At what pressure does the volume per atom of CdS (wurtzite) come to 24.590 Å³, within 0.070 Å³? This is answered by calculations with PBE, carried out in Quantum ESPRESSO 7.5. Within this data set, results can only be looked up at 0, 1, 2, 3 and 4 GPa.

A first run is made at 0 GPa. It gives 26.043 Å³.
We know that pressure lowers the volume per atom. With the value so far too high, the next run is placed at 1 GPa. It gives 25.580 Å³.
A straight line through the last two runs reaches the target at about 3.1 GPa. The nearest available setting is 3 GPa, which gives 24.772 Å³.
That moved toward the target without reaching it. Going further, to 4 GPa, gives 24.416 Å³.
Between the neighbouring settings 3 GPa and 4 GPa, the result passes through the target of 24.590 Å³. Neither of the two results is within the tolerance, however, so no setting is accepted. The closest result comes from 4 GPa and is 24.416 Å³. A linear estimate places the target at about 3.5 GPa.